**Setting the in-plane stress of Hf2TiMoSi2 (P2_1/m) through the biaxial strain in the (010) plane**

Here is the question. At which biaxial strain in the (010) plane does the in-plane stress of Hf2TiMoSi2 (P2_1/m) reach 3.351 GPa, within 0.600 GPa? We answer it with MACE-MPA-0 calculations in MACE. The catch is that runs exist for -2.4, -1.2, +1.2 and +2.4 % and for nothing in between.

Start with -1.2 %. The value comes out at -3.074 GPa. The value came out too low. What we know is that more stretching needs more tensile stress. So +1.2 % is the sensible next step. It gives 3.104 GPa. That is close enough to the target. The search took two runs.